**Search over pressure for a prescribed mean nearest-neighbour distance of AlIr (CsCl type)**

To identify the pressure giving a mean nearest-neighbour distance of 2.5881 Å (tolerance 0.0020 Å) for AlIr (CsCl type), we performed PBE calculations in CP2K 2026.2 at several settings. Runs are available at 0, 2.5, 5 and 10 GPa and at no other settings.

The initial setting of 0 GPa results in 2.6071 Å.

Because pressure usually brings the atoms closer together, a result that is too high points towards 2.5 GPa. The calculation at that setting gives 2.5979 Å.

A linear estimate based on the last two points places the target near 5.2 GPa. We therefore ran at 5 GPa, the closest setting available, and obtained 2.5892 Å.

This meets the target within the tolerance, and the search is therefore complete.